Which of 14 crystals of two elements has an elastic constant C12 of 49.7 GPa, within 5.0 GPa? This is answered by calculating the elastic constant C12 of one candidate at a time, with PBEsol in GPAW. Earlier calculations give the formation energy for every candidate, as shown in the following table.

| candidate | formation energy (eV/atom) |
|---|---|
| NiCu2 (fluorite) | 0.497 |
| Al2Rh (P4/mmm) | -0.670 |
| V2Ni (antifluorite) | 0.481 |
| YBi (rock salt) | -0.978 |
| CdO (P4_2/mnm) | -0.984 |
| ScSe (NiAs type) | -1.690 |
| Li3Au (Fm-3m) | -0.372 |
| Ge3C (P-6m2) | 0.578 |
| CaCd3 (Cu3Au type) | -0.215 |
| CuCl (zinc blende) | -0.421 |
| CsCl (CsCl type) | -2.015 |
| ZnCu (CsCl type) | -0.108 |
| MgS (zinc blende) | -1.423 |
| OsPb (P2_13) | 1.071 |

Within crystals of two elements, previous results show a link between the two properties: a higher formation energy mostly means a higher elastic constant C12. The next candidate is chosen with this in mind. The search begins with CdO, which gives 81.5 GPa. That is above the target. The next candidate therefore has a lower formation energy: MgS, at -1.423 eV/atom, which gives 51.9 GPa. This crystal meets the target of 49.7 GPa, which ends the search.